**Exercise: adjusting the biaxial strain in the (001) plane to set the maximum zone-centre phonon frequency without LO shift of MgF2 (rutile)**

For MgF2 (rutile), which biaxial strain in the (001) plane gives a maximum zone-centre phonon frequency without LO shift of 516.9 cm⁻¹, to within 2.0 cm⁻¹? Calculations with PBEsol, run in the unnamed plane-wave code, will tell us. Calculations are possible at -3.6, -2.4, -1.2 and 0 %, but not at any setting in between.

The first calculation is made at 0 % and gives 500.2 cm⁻¹.

At the extreme setting the value is too low. With no setting further out to try, the search has to continue on the opposite side, and -1.2 % is the next candidate. Its result is 515.6 cm⁻¹.

That is within the tolerance, so the search finishes after two runs.